Goal: a work function of 3.979 eV, with a tolerance of 0.050 eV. Candidates: 9 films that contain titanium. Method: PBEsol in VASP 6.6.1, one crystal per run. Earlier calculations give the mean nearest-neighbour distance of each candidate:

```
candidate      crystal structure                    film  mean nearest-neighbour distance (Å)
TiMo5(100)                  P2/m                   5.5 Å                               2.5156
Ti3O2(10-11)                R-3c                   4.2 Å                               1.9566
ZrTiN2(010)                 C2/m                   4.7 Å                               2.0946
TiNbS4(100)                 Cmmm                  12.5 Å                               2.3563
ZrTiN(100)                Pmn2_1                   6.3 Å                               2.0290
MgTi2Ag9(111)                  –  7 Å, Ti at the surface                               2.8725
Ti2N(001)               I4_1/amd                  13.2 Å                               2.0368
ZrTiSi4(110)                C2/m                   3.5 Å                               2.4345
ZrTi2(10-10)              P6/mmm                   8.1 Å                               2.7067
```

Earlier results for films that contain titanium show that a larger mean nearest-neighbour distance mostly goes with a larger work function. This guides the choice.

Starting with Ti2N(001) gives 3.636 eV.

Below target, so ZrTiN2(010) is chosen for its larger mean nearest-neighbour distance of 2.0946 Å. It yields 3.078 eV.

Against the tendency, ZrTiN2(010) landed further from the target. Clearly mean nearest-neighbour distance alone does not decide. To bring the value up, the next candidate has a larger mean nearest-neighbour distance: TiMo5(100) (2.5156 Å). It returns 3.944 eV.

Done in three runs: this crystal is the one that was looked for.